The question is which biaxial strain in the (11-20) plane gives Si4SnC5 (P3m1) a maximum zone-centre phonon frequency without LO shift of 892 cm⁻¹, within a tolerance of 2 cm⁻¹. Each step is a calculation with PBE, carried out in the unnamed plane-wave code. Because runs can only be performed at 0, +0.5, +1 and +1.5 %, the question comes down to choosing among these settings.

Starting at +1 %, the calculation returns 882 cm⁻¹. That is too low, but a single run does not reveal which way to go, so a second run follows at +0.5 %. It gives 893 cm⁻¹.

The run at +0.5 % gives 893 cm⁻¹, close enough to 892 cm⁻¹. The search is complete. An interpolation between the runs puts the point of exactly 892 cm⁻¹ at roughly +0.545 %.